At what biaxial strain in the (001) plane does the minimum direct gap of Zn2GaPN4 (I-4) come to 3.37 eV within 0.01 eV? I determined this with r2SCAN+D4 calculations in the unnamed plane-wave code. The available runs cover 0, +1, +2 and +3 % and nothing in between.

The run at 0 % comes out at 3.46 eV. My first run used a setting at one end of the available range, and the value came out too high. That left only the settings on one side. I ran +2 % next, and it gave 3.37 eV. This result meets the target within the tolerance, and two runs were enough.